**Search among crystals that contain aluminium for a set minimum direct gap**

Which of 11 crystals that contain aluminium has a minimum direct gap of 1.05 eV, to within 0.20 eV? Each candidate is calculated in turn with SCAN+rVV10 in VASP. For reference, the table below lists the mean nearest-neighbour distance of every candidate from previous calculations.

| candidate | structure | mean nearest-neighbour distance (Å) |
|---|---|---|
| Al3CuP2Se2 | P-4m2 | 2.37 |
| AlSiP | P3m1 | 2.33 |
| AlN | rock salt | 2.01 |
| Al2GaInP4 | P3m1 | 2.38 |
| AlGa2InAs4 | Amm2 | 2.47 |
| Al4InSb4P | I-4 | 2.54 |
| Al4SbAs2P | P-42m | 2.45 |
| Al2S3 | I4_1md | 2.22 |
| Al5GaP6 | P-4m2 | 2.36 |
| YAl3O6 | R3 | 1.90 |
| AlGaPN | Pmc2_1 | 2.04 |

Earlier results for crystals that contain aluminium show that those with a larger mean nearest-neighbour distance mostly have a smaller minimum direct gap, which guides the choice of candidate. The first candidate is Al2GaInP4, with a minimum direct gap of 1.52 eV. The result exceeds the target, so a crystal with a larger mean nearest-neighbour distance is needed. Al4SbAs2P, with 2.45 Å, gives 0.86 eV. That matches the target of 1.05 eV, and the search stops after two runs.